We now ask at which biaxial strain in the (001) plane the minimum direct gap of NiF2 (rutile) reaches 3.139 eV, to within 0.005 eV, and we answer this with calculations using r2SCAN in the unnamed code. In answering this, we are restricted to the settings at which a run can be made, namely -1.6, -0.8, 0, +0.8 and +1.6 %.

The first run, at +1.6 %, gives 3.039 eV. A value that is too low at an end of the range tells us which way to go, since settings exist on one side only. The next step is +0.8 %, and this run gives 3.066 eV. A linear estimate from the last two runs places the target near -1.36 %. The nearest setting we can use is -1.6 %, and there the calculation gives 3.137 eV. The result therefore lies close enough to the target of 3.139 eV, and we stop after three runs.

All of the runs described above appear in the table below, which keeps them in the order in which they were made.

```
strain (%)  minimum direct gap (eV)
1.6                           3.039
0.8                           3.066
-1.6                          3.137
```